## Setting the mean nearest-neighbour distance of CoNi2Cu (P2/m) by varying the strain along [010] under uniaxial stress

The question is which strain along [010] under uniaxial stress gives CoNi2Cu (P2/m) a mean nearest-neighbour distance of 2.447 Å, with a tolerance of 0.003 Å. EAM calculations in LAMMPS 22 Jul 2025 settle it. The available settings are -2.4, -1.6, -0.8 and 0 %. No other setting can be run.

At 0 %, the first calculation gives 2.505 Å. It is known that stretching a crystal usually moves its atoms apart. Because the current value is too high, the next run used −0.8 % and obtained 2.485 Å. By a straight line through the last two runs, the target lies at about −2.32 %. Taking the nearest setting, −2.4 %, the result is 2.445 Å. Since the result is within the tolerance, the search ends.